For Zn2CdHgTe4 (Cm), the biaxial strain in the (001) plane is sought at which the volume per atom amounts to 30.618 Å³, with a tolerance of 0.030 Å³. Calculations with Stillinger-Weber in LAMMPS serve to find it. The settings open to calculation are restricted to -1, -0.5, 0, +0.5 and +1 %.

The first run, at +1 %, gives 31.273 Å³. The value obtained so far is too high. Since stretching a crystal usually gives it more volume, the next run is made at +0.5 %, which gives 31.111 Å³. A straight line drawn through the last two points meets the target at about -1.02 %. The next run is carried out at the nearest available setting, -1 %, with the result 30.625 Å³. The deviation from the target of 30.618 Å³ is within the tolerance, so the search stops here, after three runs in all.